Finding the pressure at which Ga2Pt (antifluorite) reaches a target density

The question is at what pressure the density of Ga2Pt (antifluorite) equals 10.770 g/cm³, give or take 0.020 g/cm³. Each run is a PBEsol calculation in CP2K. Calculations can be done at 0, 2, 4 and 6 GPa and at no other setting.

Run one is at 4 GPa and yields 10.928 g/cm³. We are too high at the moment. Since pressure raises the density, 0 GPa is the sensible next step. It comes out at 10.625 g/cm³. The linear estimate from the last two runs is about 1.9 GPa. The closest available setting is 2 GPa, and it gives 10.781 g/cm³. That matches 10.770 g/cm³ within the tolerance, so no more runs are needed.